The question is at which strain along [001] under uniaxial stress the density of PbTe (rock salt) comes to 8.215 g/cm³, within 0.020 g/cm³. It was answered by calculations with PBEsol using VASP. Calculations can be performed only at the following settings: -2.4, -1.2, 0, +1.2 and +2.4 %.

Initially, a value of 8.312 g/cm³ was obtained at 0 %. Because stretching a crystal usually lowers its density, a value that is too high indicates on which side the next setting should lie. Accordingly, +1.2 % was tried, with a result of 8.220 g/cm³. The value agrees with the target of 8.215 g/cm³ within the tolerance, and the search was therefore stopped after two runs.